## The band gap of TaIrS4 (Pmn2_1) as a function of biaxial strain in the (001) plane

At which biaxial strain in the (001) plane does the band gap of TaIrS4 (Pmn2_1) reach 0.23 eV, within 0.01 eV? This is answered by calculations with PBE+D3(BJ) in VASP 6.6.1. The setting can take only the values -0.8, 0, +0.8 and +1.6 %, and each run uses one of these.

A first calculation at +0.8 % gives 0.27 eV. The value is too high. To learn which way it moves, a second run is made at 0 %, and the result is 0.24 eV. This agrees with the target of 0.23 eV to within the tolerance, which ends the search after two runs.